This section seeks the biaxial strain in the (0001) plane for which Si3N4 (P31c) attains a band gap of 4.14 eV, allowing a deviation of 0.05 eV. The band gap is calculated with PBE using ABINIT. Runs were possible at -2.4, -1.2, 0, +1.2 and +2.4 % only, and the discussion below is confined to these settings.

As a starting point, the calculation at 0 % gives 4.66 eV. Because the value is too high and one run does not show which way to move, a second setting, -1.2 %, is tried. The result there is 4.88 eV. Linear estimation from the two latest runs suggests a setting of about +2.8 %. The nearest available choice, +2.4 %, is calculated next and yields 4.13 eV. The deviation from the target is within the tolerance. The search is accordingly complete after three runs.